Let's find which of 11 crystals of space group Amm2 that contain fluorine reaches a formation energy of −3.13 eV/atom, within 0.10 eV/atom. The formation energy of each candidate comes from PBEsol in GPAW, one at a time.

The table gives the mean atomic mass for each candidate, which we have already.

| candidate | mean atomic mass (u) |
|---|---|
| Mg3CdF8 | 28 |
| NbSe2F | 67 |
| Sr3CaHF7 | 36 |
| BaSrPb2HF7 | 64 |
| Sr3MgHF7 | 35 |
| SnPbPF | 94 |
| NbO2F | 36 |
| NbTlF8 | 45 |
| NbS2F | 44 |
| Sr3ZnHF7 | 39 |
| PSe2F | 52 |

Among crystals of space group Amm2 that contain fluorine, a higher mean atomic mass has mostly gone with a higher formation energy in earlier results, so we can use the mean atomic mass as a guide.

For the first run we take Sr3CaHF7 and get −3.51 eV/atom.

The value is below the target, so we move to NbS2F, with its higher mean atomic mass of 44 u. It gives −1.29 eV/atom.

The value is above the target, so we move to Sr3ZnHF7, with its lower mean atomic mass of 39 u. It gives −3.06 eV/atom.

So this crystal is the match, and the search ends after three runs.